Finding the biaxial strain in the (11-20) plane at which ZnGeO3 (R-3) reaches a target minimum direct gap

For ZnGeO3 (R-3), we look for the biaxial strain in the (11-20) plane that gives a minimum direct gap of 2.11 eV within 0.02 eV. Each run is a calculation with PBEsol in CP2K 2026.2. The setup permits calculations at -1.5, 0, +1.5 and +3 %, and no other values can be chosen.

The run at -1.5 % serves as a starting point and gives 2.17 eV. An initial value above the target, obtained at the limit of the range, left settings on only one side to try. Next was +1.5 %: 1.94 eV. Since the results at -1.5 % and +1.5 % enclose the target, 0 % is chosen next. The value there is 2.10 eV. With this value the target of 2.11 eV is met within the tolerance, and the search is finished. By interpolation, the setting giving exactly 2.11 eV is about -0.21 %.